**Matching a set elastic constant C11 within a group of crystals that contain zirconium**

We search 10 crystals that contain zirconium for an elastic constant C11 of 426.4 GPa, within 10.0 GPa. Each candidate needs its own calculation. These use HSE06 in VASP. We start from known values. The table shows the formation energy of each candidate, taken from earlier calculations.

```
candidate              formation energy (eV/atom)
ZrSiO4 (I4_1/amd)                         -3.3423
ZrIrSb (half-Heusler)                     -1.2387
ZrSiS4 (I4_1/amd)                         -1.1260
MgZrAlIr (F-43m)                          -0.8059
Zr2SiGeO8 (I-4m2)                         -3.0238
ZrSiGeSnO8 (I-4m2)                        -2.4526
MgZrTlIr (F-43m)                          -0.4033
MgZrInIr (F-43m)                          -0.6435
ZrSiSe4 (I4_1/amd)                        -0.8863
ZrHfSiGeO8 (I-4m2)                        -3.0457
```

For crystals that contain zirconium, earlier results link two properties. A higher formation energy mostly comes with a lower elastic constant C11. We pick candidates with this in mind.

The first calculation is for ZrIrSb. It gives 274.1 GPa.

The last result is too low. We therefore try ZrSiGeSnO8, whose formation energy of -2.4526 eV/atom is lower. This gives 366.5 GPa.

A linear estimate from the last two results points to a formation energy near -3.2395 eV/atom. The closest remaining candidate is ZrSiO4 (-3.3423 eV/atom). The result is 420.2 GPa.

This is the crystal we were looking for. The search stops here.